The aim was to find the biaxial strain in the (0001) plane at which the band gap of Cd2TeSe (R3m) reached 0.66 eV within 0.01 eV. This was determined from GLLB-SC calculations in GPAW 26.7.0. Prior to these calculations, the structures were relaxed with PBE. The grid of settings comprised -2.4, -1.2, 0, +1.2 and +2.4 % only.

The initial setting was 0 %, giving 0.71 eV.

A second run was needed to determine the direction, because the value was too high. At −2.4 % it gave 0.60 eV.

From the last two points, a linear estimate put the target at roughly −1.1 %. The closest setting, −1.2 %, was used next and gave 0.66 eV.

This lay close enough to the target of 0.66 eV, and the search stopped after three runs.